Searching among films with (110) faces for a wanted ionisation energy

There are 9 films with (110) faces to choose from. The target is an ionisation energy of 5.21 eV, with a tolerance of 0.10 eV. The candidates are calculated one after another with LDA in CP2K. Before these calculations, all structures were relaxed with PBEsol.

Earlier calculations give the band gap for every candidate. We collect them in the following table.

```
candidate       crystal structure                     film  band gap (eV)
NaC(110)                 I4_1/acd                   11.9 Å          3.182
KF(110)                 rock salt                   15.0 Å          4.862
Sc3In2N5(110)              I4/mmm                    6.8 Å          0.729
MgZn2O3(110)                    –   9 Å, Mg at the surface          0.680
NaAgCl2(110)               P4/mmm                    8.3 Å          1.128
SnSiO4(110)                C222_1                   15.3 Å          2.463
Si4SbN3O2(110)                  –   9 Å, Sb at the surface          0.624
Al7Sb2As5(110)                  –  14 Å, Sb at the surface          0.335
Sc2Si2O7(110)                C2/m                   15.2 Å          3.978
```

The choice of candidate follows earlier results. For films with (110) faces, the band gap and the ionisation energy mostly rise together.

For the first run, I chose Si4SbN3O2(110). Its calculated ionisation energy is 5.06 eV. The last result is below the target. So I looked for a larger band gap. Sc3In2N5(110) has a band gap of 0.729 eV and gives 4.46 eV. For Sc3In2N5(110), the value went further from the target. This does not fit the rule of thumb. The band gap alone does not decide the result. I continued the search. Since the value is too low, the search moves to a larger band gap. The next candidate is NaAgCl2(110), with 1.128 eV. It gives 5.28 eV. The result lies within the tolerance. This crystal is the answer, found after three runs.